The target is a mean nearest-neighbour distance of 2.4600 Å for Ga3In2As3P2 (Imm2), to within 0.0020 Å. Runs with PET-OMat-S in UPET 0.3.1 at different values of the pressure are used to locate it. The calculations are restricted to the following settings: 0, 1, 2 and 4 GPa.

The first run, at 0 GPa, gives 2.4871 Å. With the value too high, the choice of the next setting follows from the fact that pressure usually brings the atoms closer together. Accordingly, 1 GPa is tried next, and it yields 2.4731 Å. Drawing a straight line through the two most recent points gives roughly 1.9 GPa for the target. The closest setting we can use is 2 GPa, and it yields 2.4602 Å. This lies within the tolerance, which completes the search.